# The density of Ti7CoCu8 (Pmm2) as a function of strain along [001] under uniaxial stress

We ask at which strain along [001] under uniaxial stress the density of Ti7CoCu8 (Pmm2) reaches 6.964 g/cm³, within 0.005 g/cm³, and answer with PBEsol calculations in VASP 6.6.1. Runs are available at -3, -1.5, 0, +1.5 and +3 % and at no other setting.

We start at −1.5 % and obtain 6.987 g/cm³. With the value too high, the study turns to the side that the physics favours, because stretching a crystal usually lowers its density. It runs 0 % and obtains 6.963 g/cm³. The result lies within the tolerance, which ends the search after two runs. From an interpolation between the runs, we estimate that −0.06 % gives exactly 6.964 g/cm³.